Target: a minimum direct gap of 4.21 eV, within 0.20 eV. Candidates: 14 crystals with the zinc-blende structure. Each is calculated in turn with HSEsol in VASP 6.6.1. Before these calculations, all structures had been relaxed with PBEsol. The table lists the mean atomic mass of all candidates, known beforehand.

```
candidate  mean atomic mass (u)
BAs                          43
InSb                        118
SnC                          65
GaN                          42
AlSb                         74
ZnS                          49
ZnSe                         72
ZnO                          41
CdTe                        120
AlP                          29
BeSe                         44
GaP                          50
SiC                          20
ZnTe                         96
```

For crystals with the zinc-blende structure, earlier results indicate that the minimum direct gap is mostly smaller where the mean atomic mass is higher. The search uses this to decide which candidate to try.

The search starts with SiC. The result is 5.70 eV.

Too high. Next is a crystal with a higher mean atomic mass, GaP at 50 u. Result: 2.80 eV.

Below the target. A lower mean atomic mass is needed, so AlP comes next, with 29 u. Its result is 4.12 eV.

Result: AlP, with 4.12 eV. This meets the target.